Selecting one of the crystals that contain scandium by its density

The aim of this search is a density of 3.20 g/cm³ within 0.20 g/cm³ among 17 crystals that contain scandium. The density of each candidate was calculated individually with PET-OMAD-S in UPET.

I used the already known mean atomic masses of the candidates, collected in the following table.

| candidate | structure | mean atomic mass (u) |
|---|---|---|
| Sc2Zn2CdPd | Amm2 | 73.25 |
| YScInN3 | Cmcm | 48.45 |
| ScAlN2 | I4_1/amd | 24.99 |
| LaSc4InN6 | C2/m | 43.13 |
| Sc4AlInN6 | Cm | 33.81 |
| ScAuGe | P4/nmm | 104.85 |
| CaScGeH | P-6m2 | 39.67 |
| ScCuAs2 | P4/nmm | 64.59 |
| ScAl3N4 | Pm | 22.74 |
| Y6ScGaN8 | R-3m | 47.51 |
| YScGa2N4 | P4/mmm | 41.17 |
| Sc3AlN4 | I4/mmm | 27.23 |
| Y2Sc4AlGaN8 | Fmmm | 35.40 |
| ScAl2Ga4InN8 | I-4m2 | 37.79 |
| ScGaAg2 | Heusler | 82.60 |
| ScZnInO4 | R3m | 41.31 |
| Sc2GaCu | P4/mmm | 55.80 |

For crystals that contain scandium, earlier calculations show that the density mostly rises with the mean atomic mass: a higher mean atomic mass usually comes with a higher density. This guided my choice.

The density of Y2Sc4AlGaN8, the first candidate, is 5.14 g/cm³. The value is above the target. Moving to a lower mean atomic mass, I calculated ScAl3N4, whose mean atomic mass is 22.74 u, and found 3.34 g/cm³. The search therefore ends here, with this crystal as the one sought.